Which of the crystals that contain tin has the effective electron mass we are after?

Using r2SCAN in GPAW 26.7.0, we look for a crystal with an effective electron mass of 0.231 mₑ, within 0.020 mₑ, among 16 crystals that contain tin. The candidates are calculated one by one. All calculations start from structures relaxed beforehand with PBE.

The following table shows the band gap for all candidates, known from earlier calculations.

| candidate | structure | band gap (eV) |
|---|---|---|
| SnTeO4 | Cmmm | 0.8 |
| SrCaSn2O6 | Fm-3m | 1.9 |
| TiSnPb2O6 | Pmm2 | 2.3 |
| CaSnF6 | R-3 | 6.3 |
| Mg2GeSnO6 | R3 | 3.6 |
| SnCO4 | C2 | 2.7 |
| CsRbSn2Br6 | P4/mmm | 0.8 |
| SnO2 | I4_1/amd | 1.9 |
| SnSiO4 | F-43m | 3.6 |
| CdSnF6 | R-3 | 4.6 |
| Si2Ge3SnN8 | Pm | 2.5 |
| TiSnPb2O6 | Fm-3m | 3.0 |
| SnSiO4 | C2 | 3.1 |
| Si2GeSnO8 | P1 | 3.6 |
| Sr2TiSnO6 | I4/m | 3.3 |
| BaSrSnPbO6 | P3m1 | 2.1 |

Among crystals that contain tin, earlier results show the effective electron mass mostly rising with the band gap: a larger band gap usually means a larger effective electron mass. This guides the search. We start with Si2Ge3SnN8. Its effective electron mass is 0.303 mₑ. The result is above the target. We therefore pick a crystal with a smaller band gap, SrCaSn2O6 (1.9 eV), and get 0.218 mₑ. That is close enough to the target of 0.231 mₑ, so the search ends with this crystal after two runs.